For Mg2Co3Ni3C2 (P-4m2), the mean nearest-neighbour distance should reach 2.011 Å, within 0.002 Å. The biaxial strain in the (001) plane needed is found with MACE-MPA-0 in MACE. The choice is limited to -3, -1.5, 0, +1.5 and +3 %, since runs are possible only there.

At 0 %, the first run gives 2.044 Å. So far the result is too high, and stretching a crystal usually moves its atoms apart. The search therefore continues with −3 %, giving 2.010 Å. This is within the tolerance, so the search ends after two runs. Interpolating between the runs gives about −2.91 % for exactly 2.011 Å.